# Matching a wanted effective electron mass within sheets that contain zinc

We search 9 sheets that contain zinc for an effective electron mass of 0.177 mₑ, within 0.020 mₑ. Each candidate is calculated in turn with PBE+D3(BJ) in VASP. Earlier calculations provide the band gap for each candidate, as listed in the table.

| candidate | form | band gap (eV) |
|---|---|---|
| ZnCd2Cl6 | 2 layers | 3.842 |
| Zn2PI | 3 layers | 0.975 |
| MgZnCl4 | 3 layers | 4.366 |
| ZnSn5O6 | single layer | 2.614 |
| ZnSnTe2 | single layer | 1.005 |
| Mg2ZnCl6 | single layer | 5.071 |
| ZnGa2S4 | 2 layers | 1.154 |
| ZnSn7O8 | 2 layers | 1.272 |
| ZnCd3Se4 | 2 layers | 1.432 |

Earlier results for sheets that contain zinc show that those with a larger band gap mostly have a larger effective electron mass. This guides the choice of candidate.

First comes ZnSnTe2. Its result is 0.322 mₑ. This is too high. So a crystal with a smaller band gap is next: Zn2PI, with a band gap of 0.975 eV. It gives 0.175 mₑ. The crystal matches the target within the tolerance. The search ends.